Our task is to find the biaxial strain in the (010) plane at which WMo3S8 (Pmm2) has a band gap of 0.887 eV, within 0.010 eV. We shall do this by running SCAN calculations in VASP. Note for beginners: the structures were not relaxed with the same method. That step was done beforehand with r2SCAN+D3(BJ). Each calculation has to use one of the settings listed here: -0.75, 0, +0.75 and +1.5 %.

We begin at −0.75 %, which gives 1.034 eV. Our first run sat at one end of the range of settings, and the value it gave was too high. The only way forward is towards the other end, so we try 0 % next and obtain 1.006 eV.

That step was in the right direction but fell short, so we continue to +0.75 %, which gives 0.882 eV. That falls within the tolerance, and the search is complete. An interpolation between the runs suggests that exactly 0.887 eV lies at about +0.720 %.